# Searching crystals that contain nitrogen for a chosen Young's modulus

The aim is to find, among 12 crystals that contain nitrogen, a crystal with a Young's modulus of 80 GPa, allowing 10 GPa. Calculations with PET-MAD-S 1.6 in UPET are done for one candidate after another.

The formation energy of every candidate is already known from earlier calculations and is collected below.

| candidate | formation energy (eV/atom) |
|---|---|
| TiVCN (P4/mmm) | -1.24 |
| CsCd4AsN2 (P4/mmm) | 0.21 |
| TaNb5N6 (Cm) | -1.34 |
| Ga2InAsN2 (Imm2) | -0.22 |
| Al2Ga4SbP2N3 (Pm) | -0.39 |
| Y3Al2InN6 (Cm) | -1.34 |
| Nb4VC2N3 (P-6m2) | -0.97 |
| AlGa3Sb2N2 (Cm) | -0.11 |
| TaWCN (R3m) | -0.44 |
| Al4P3N (R3m) | -0.70 |
| Ti4NbN5 (R-3m) | -1.82 |
| Sc3AlIn2N6 (P3m1) | -1.22 |

The choice of candidates is guided by earlier results for crystals that contain nitrogen, in which a higher formation energy usually came with a lower Young's modulus. We begin with Ga2InAsN2, for which the calculation gives 115 GPa. This is too high, so a crystal with a higher formation energy is chosen next: AlGa3Sb2N2, with a formation energy of -0.11 eV/atom. It gives 102 GPa. Being above the target, this result leads us to CsCd4AsN2, which has a higher formation energy of 0.21 eV/atom. The calculation returns 39 GPa. Taken together, the results so far and the rule that guided the search place the wanted crystal at a formation energy between -0.11 eV/atom and 0.21 eV/atom. None of the untried candidates falls in that range, so the search ends here without a match. The closest result came from AlGa3Sb2N2, with 102 GPa.